The aim is to find the strain along [100] under uniaxial stress that gives Ti4NbN5 (C2/m) a volume per atom of 9.465 Å³, to within 0.007 Å³. Runs with PET-OMAD-S in UPET settle the question. Runs are available only at the following settings: -2, -1, 0, +1 and +2 %.

A first run at 0 % yields 9.533 Å³. The value so far is too high. Since stretching a crystal usually gives it more volume, the next setting to try is -2 %, and it gives 9.466 Å³. That is within the tolerance of the target, so the search ends after two runs in total.